### The effective hole mass of crystals of three elements and the search for a target value

We search 10 crystals of three elements for an effective hole mass of 0.321 mₑ, within 0.060 mₑ, and calculate the effective hole mass for one candidate at a time with r2SCAN+rVV10 in VASP 6.6.1.

Each candidate's band gap is known from earlier calculations. The values are as follows.

\begin{tabular}{lrr}
\hline
candidate & structure & band gap (eV) \\
\hline
WMoSe4 & C2/m & 1.0 \\
Sn8Te5S3 & Cm & 0.6 \\
AlGa5N6 & R3 & 2.7 \\
Ge3SnO6 & R3 & 3.2 \\
BeBrCl & Pbam & 6.1 \\
InB2N3 & Fmm2 & 2.5 \\
ScAlN2 & R-3m & 1.1 \\
PbTeO3 & P2\_1/m & 2.6 \\
SrPbO2 & Pmc2\_1 & 1.7 \\
Al2GaP3 & Imm2 & 1.9 \\
\hline
\end{tabular}

Earlier results show a trend for crystals of three elements. When their band gap is larger, their effective hole mass is mostly larger as well, so I let this guide the choice.

The search opens with Ge3SnO6, which gives 0.826 mₑ. This is above the target, so we pick a crystal with a smaller band gap next: Al2GaP3, with a band gap of 1.9 eV. It gives 0.318 mₑ. That is close enough to 0.321 mₑ, and the search ends with this crystal.